For MgSn2O3 (P4/nmm), the biaxial strain in the (001) plane giving a band gap of 1.21 eV, to within 0.01 eV, was sought through a series of calculations with rev-vdW-DF2 in VASP. The runs were restricted to the following settings: -2.25, -1.5, -0.75 and 0 %.

The run at −0.75 % came first and gave 1.14 eV. Because the value was too low and the direction of change was not yet known, 0 % was tried next, with a result of 1.21 eV. The result lay within the tolerance around the target of 1.21 eV, so no further run was made.